Search over biaxial strain in the (110) plane for V (bcc), target mean nearest-neighbour distance 2.571 Å within 0.001 Å, using PET-MAD-S 1.6 in UPET. Choice of setting is restricted to 0, +0.5, +1 and +1.5 %.

Run 1, at +1 %, gives 2.580 Å.
Above target, direction unknown. Second run at +0.5 %: 2.588 Å.
A straight line through the last two runs reaches the target near +1.56 %. The nearest available setting is +1.5 %, which gives 2.571 Å.
This lies within tolerance. No further runs are needed.